Here the search runs over 12 crystals that contain oxygen: the aim is a density of 5.41 g/cm³, within 0.10 g/cm³, and each candidate is calculated on its own with SevenNet-l3i5 in SevenNet 0.13.0.

For every candidate, the mean atomic mass is known in advance:

| candidate | mean atomic mass (u) |
|---|---|
| InAgO (P4/mmm) | 79.6 |
| LaTa2AgO7 (P4/mmm) | 65.5 |
| LiLaSn2O6 (I-42m) | 47.9 |
| MgO (rock salt) | 20.2 |
| ReWMo2O12 (I4mm) | 47.1 |
| Li2ZnGeO4 (C2/m) | 27.0 |
| LaCuSO (P4/nmm) | 62.6 |
| Zr2TiSiO8 (I-4m2) | 32.2 |
| MgZnCdO3 (P1) | 41.7 |
| Zr3Hf2O10 (C2/m) | 52.7 |
| KLaNb2O6 (I-42m) | 46.0 |
| NaLaTiSnO6 (P4mm) | 42.4 |

For crystals that contain oxygen, past results indicate that the mean atomic mass and the density tend to rise together. A higher mean atomic mass therefore points to a higher density, which informs the next choice.

Beginning with Li2ZnGeO4, we obtain a density of 4.79 g/cm³.

The last result is too low. Going to a higher mean atomic mass means Zr2TiSiO8, with 32.2 u, and its result is 4.46 g/cm³.

The result for Zr2TiSiO8 is further from the target than before, against the rule of thumb, which means the mean atomic mass does not tell the whole story. The search goes on regardless. To bring the value up, the next choice has a higher mean atomic mass: KLaNb2O6, at 46.0 u, giving 5.69 g/cm³.

A straight line through the last two results puts the target at a mean atomic mass of about 42.9 u. The nearest of the remaining candidates is NaLaTiSnO6, at 42.4 u, and it gives 5.51 g/cm³.

That settles it: this is the crystal that meets the target of 5.41 g/cm³.